To find which of 13 crystals of space group Pmmn reaches a formation energy of -0.44 eV/atom within 0.02 eV/atom, calculations with PBE in VASP are made candidate by candidate. For each candidate, earlier calculations give the mean nearest-neighbour distance shown in the table.

| candidate | mean nearest-neighbour distance (Å) |
|---|---|
| TaNi3 | 2.54 |
| SrCo2AsP | 2.42 |
| ZrTiGe2 | 2.68 |
| Ni4SiGe | 2.36 |
| IrRu | 2.69 |
| AlNi | 2.47 |
| InAu3 | 2.96 |
| CoNiSi4 | 2.31 |
| CdPbTeS | 2.90 |
| Hf2CN | 2.28 |
| Hf2SiC | 2.35 |
| HfTaSi2 | 2.63 |
| GePbTeS | 2.91 |

Earlier results for crystals of space group Pmmn show that those with a larger mean nearest-neighbour distance mostly have a higher formation energy, which guides the choice among these candidates.

The search starts with TaNi3, which gives -0.36 eV/atom.

That is too high, so a crystal with a smaller mean nearest-neighbour distance comes next: AlNi, whose mean nearest-neighbour distance is 2.47 Å. It gives -0.45 eV/atom.

Since this is within the tolerance of the target value, this crystal is the one that was looked for, found after two runs.